This section searches 8 crystals that contain cadmium for a minimum direct gap of 4.019 eV, with a tolerance of 0.070 eV. The minimum direct gap is calculated for each candidate in turn, with DD-RSH-CAM in the unnamed plane-wave code. The crystal structures had been relaxed with r2SCAN before these calculations.

Already available for all candidates is the mean atomic mass, listed here:

| candidate | structure | mean atomic mass (u) |
|---|---|---|
| Cd4SeS3 | Pmm2 | 78 |
| MgCdSe2 | I-42d | 74 |
| MgCdTe2 | I-42d | 98 |
| CdS | R3m | 72 |
| CdTe | R3m | 120 |
| MgCdO2 | I-42d | 42 |
| MgCdS2 | I-42d | 50 |
| SrCd2O3 | Immm | 60 |

The choice is guided by a trend seen in earlier results for crystals that contain cadmium: those with a higher mean atomic mass mostly show a smaller minimum direct gap.

1. First, MgCdTe2 is calculated. Its minimum direct gap is 2.780 eV.
2. Since the value is too low, the search turns to a lower mean atomic mass, choosing SrCd2O3 (60 u). It gives 2.962 eV.
3. The result is below the target. The next candidate, MgCdO2, has a lower mean atomic mass of 42 u and gives 4.016 eV.

With this result the target is met, and the search among the crystals is complete.